The biaxial strain in the (001) plane needed for a set strain normal to the plane of TiO2 (rutile)

Goal: the biaxial strain in the (001) plane at which TiO2 (rutile) has a strain normal to the plane of 0.8 %, within 0.1 %. Calculations with PBEsol in VASP. The settings are limited to -1.5, -0.75, +0.75 and +1.5 %.

Start at -0.75 %, giving 0.5 %. Value too low. Because a crystal that is stretched in a plane usually gets thinner across it, the search moves to -1.5 %. Result: 1.0 %. The search ends with no setting in tolerance. The results for the neighbouring settings -1.5 % and -0.75 % bracket the target of 0.8 %. -1.5 % comes closest, at 1.0 %. Interpolating linearly between them gives about -1.20 %.